# Screening crystals of space group C2/m for a target band gap

The search covers 14 crystals of space group C2/m, with the goal of a band gap of 1.2 eV within 0.2 eV. One candidate at a time is calculated with mBJ, run in VASP. The crystal structures used here had been relaxed beforehand with PBEsol. For all candidates, the mean atomic mass is known in advance, as shown below.

```
candidate  mean atomic mass (u)
ScAl5N6                      22
Sc4InN5                      36
Mg2ZnO3                      27
Na2CO3                       18
Mg2CdC3N6                    23
ScAlInN3                     38
AlGaAg2O4                    47
Pb7Se5S2                    136
Li2MgGeO4                    22
LiTaO3                       47
Na7LiO4                      19
Ta2O5                        63
Sn2OF5                       44
ScGaCu2O4                    38
```

Earlier results for crystals of space group C2/m show that those with a higher mean atomic mass mostly have a smaller band gap. This trend guides the choice of the next candidate.

The first calculation, for Li2MgGeO4, yields a band gap of 5.6 eV. The value is above the target. The next candidate therefore has a higher mean atomic mass: Ta2O5, at 63 u, gives 3.6 eV. As the result exceeds the target, we turn to a crystal with a higher mean atomic mass, namely Pb7Se5S2 (136 u), which yields 0.9 eV. After three runs, the search ends without a match. The results so far, taken together with the rule that guided the search, indicate that the wanted crystal should have a mean atomic mass between 63 u and 136 u. None of the untried candidates falls in that range, however. The closest result was that of Pb7Se5S2, at 0.9 eV.